The question is which pressure brings the maximum zone-centre phonon frequency without LO shift of HfC (rock salt) to 470 cm⁻¹, within 3 cm⁻¹. Each run uses PBEsol in VASP. Only the settings 0, 5, 10, 15 and 20 GPa are available for runs.

Starting at 10 GPa gives 487 cm⁻¹. This is above the target. To find the direction, a second run follows at 5 GPa, giving 470 cm⁻¹. That meets the target of 470 cm⁻¹ within tolerance. The search stops here, after two runs.